We have 9 crystals of three elements and want one whose formation energy is −2.71 eV/atom, give or take 0.08 eV/atom. The formation energy is calculated with PBE in VASP, one candidate at a time. Here is the mean nearest-neighbour distance of every candidate, as found in earlier calculations.

```
candidate,mean nearest-neighbour distance (Å)
CaZnH4 (Cmmm),1.8799
YInPd (half-Heusler),2.8952
Pd2Pt4Ge3 (Amm2),2.5316
WMoO6 (C2/m),1.9103
AgAu3Pd4 (C2/m),2.8472
ZrRuN2 (R-3m),2.1993
ZrTiN2 (R-3m),2.1936
HfWO5 (Cc),1.8665
Mo2PN (P-6m2),2.2815
```

Previous calculations on crystals of three elements show a pattern: where the mean nearest-neighbour distance is larger, the formation energy is mostly higher as well. This steers our choice.

First up is ZrRuN2, with a formation energy of −0.73 eV/atom.

To bring the value down to the target, we chose a crystal with a smaller mean nearest-neighbour distance, namely HfWO5 at 1.8665 Å. The result is −2.67 eV/atom.

That matches the target of −2.71 eV/atom, so this crystal is our answer and the search is done.